We wish to determine the pressure for which ScInO3 (R3c) has a change in volume per atom of -10.587 %, allowing a tolerance of 0.400 %. Each trial is a calculation with CHGNet 0.3.0, carried out in the chgnet package. Only the settings 5, 10, 15 and 20 GPa may be used for runs. Intermediate values are not accessible.

The calculation at 10 GPa, our starting point, gives -6.001 %. This value is too high. One run alone cannot show which way to go, so we next calculate at 15 GPa, with the result -8.269 %. Drawing a straight line through the two most recent points, we expect the target at roughly 20.1 GPa. The closest setting we can use is 20 GPa. It gives -10.455 %. This value is close enough to -10.587 %, and the search is complete after three runs.